## Searching among crystals that contain carbon for a target refractive index at 589 nm with excitons

Using HSE06+BSE in VASP 6.6.1, we calculate the refractive index at 589 nm with excitons of 10 crystals that contain carbon one at a time until one comes to 1.77, within 0.01. The crystal structures had been relaxed beforehand with a different method, HSE06+D3. The mean atomic mass is already known for every candidate and is listed below.

```
candidate	structure	mean atomic mass (u)
H4CSN2	P2_1/c	10
CuC2N3	Cmcm	22
CdH6C2	P2_1/c	16
ZnH6C2	P2_1/c	11
H4SeCN2	Pnma	15
TeH4CN2	P2_1/c	21
H4CN2O	P-42_1m	8
H4SeCN2	P2_1/c	15
CO2	Pbcn	15
MgH6C2	P2_1/c	6
```

The choice is guided by what earlier results show for crystals that contain carbon, namely that a higher mean atomic mass mostly comes with a higher refractive index at 589 nm with excitons.

We start with TeH4CN2, whose refractive index at 589 nm with excitons comes out as 1.99.

The result lies above the target. We therefore move to CdH6C2, with a lower mean atomic mass of 16 u, and obtain 1.98.

The value exceeds the target, so we turn to a crystal with a lower mean atomic mass. For ZnH6C2, at 11 u, the result is 1.85.

The linear estimate from the last two results places the target near a mean atomic mass of 8 u. The closest remaining candidate is H4CN2O, at 8 u, which yields 1.66.

Fitting a straight line to the last two results gives a mean atomic mass of about 10 u for the target. The best match left is H4CSN2, with 10 u, and it gives 1.80.

The search ends without a match. On the results so far and the rule guiding the search, the crystal sought should have a mean atomic mass between 8 u and 10 u, yet none of the untried candidates falls in that range. The closest result was that of H4CSN2, at 1.80.